## Pressure needed to reach a target minimum direct gap in TiO2 (C2/m)

Using PBEsol in VASP, we determine at which pressure the minimum direct gap of TiO2 (C2/m) comes to 2.92 eV, within 0.01 eV. All structures were first relaxed with PBE. Only then were the listed properties calculated, with a different method. The data set covers the settings 0, 2, 4 and 6 GPa and no others.

The first run, at 0 GPa, gives 2.89 eV.
Run one used an extreme setting and fell short of the target. With only one direction left to try, 2 GPa came next and gave 2.92 eV.
This meets the target within the tolerance, and the search stops after two runs.